To find where the electronic permittivity of Li3SbO4 (I4/mmm) equals 4.234 within 0.009, we vary the biaxial strain in the (001) plane and calculate each setting with PBEsol in the unnamed code. We compute this quantity only at 0, +0.8, +1.6 and +2.4 %.

A first calculation at 0 % gives 4.112. The search starts at one end of the range, where the value turns out too low. The remaining settings all lie on one side, and the run with +0.8 % returns 4.174. A linear estimate from the last two runs puts the target near +1.57 %, so we run at +1.6 %, the closest available setting, and obtain 4.236. With this value inside the tolerance around the target of 4.234, the search concludes.